The task in this entry is to find, among 10 crystals of space group P-4m2 that contain tungsten, one whose longitudinal speed of sound is 5.45 km/s within 0.03 km/s. Each candidate is calculated separately with PBEsol in the unnamed code. For each candidate, the table gives its mean nearest-neighbour distance from earlier calculations.

<table>
<tr><th>candidate</th><th>mean nearest-neighbour distance (Å)</th></tr>
<tr><td>Pt2WMo5</td><td>2.551</td></tr>
<tr><td>NbAl2W5</td><td>2.558</td></tr>
<tr><td>TaW7</td><td>2.598</td></tr>
<tr><td>TaAl2W5</td><td>2.562</td></tr>
<tr><td>WSiC2</td><td>1.940</td></tr>
<tr><td>Al2W5Mo</td><td>2.544</td></tr>
<tr><td>VWC2</td><td>1.968</td></tr>
<tr><td>Al2WMo5</td><td>2.533</td></tr>
<tr><td>TiAl2W5</td><td>2.543</td></tr>
<tr><td>WGeC2</td><td>2.020</td></tr>
</table>

Among crystals of space group P-4m2 that contain tungsten, a larger mean nearest-neighbour distance has mostly gone with a lower longitudinal speed of sound in earlier results. I let this guide which candidate to try. Al2WMo5 comes first and gives 6.52 km/s. That is too high, so I turn to a crystal with a larger mean nearest-neighbour distance: TaW7, whose mean nearest-neighbour distance is 2.598 Å. It gives 5.04 km/s. On a straight line through the last two results the target lies at a mean nearest-neighbour distance of about 2.580 Å, so I go to TaAl2W5, which comes nearest among the rest at 2.562 Å. It yields 5.37 km/s. The result stays under the target, so the next candidate should have a smaller mean nearest-neighbour distance. For TiAl2W5, with 2.543 Å, I get 5.46 km/s. With this result the crystal matches the target, and I stop.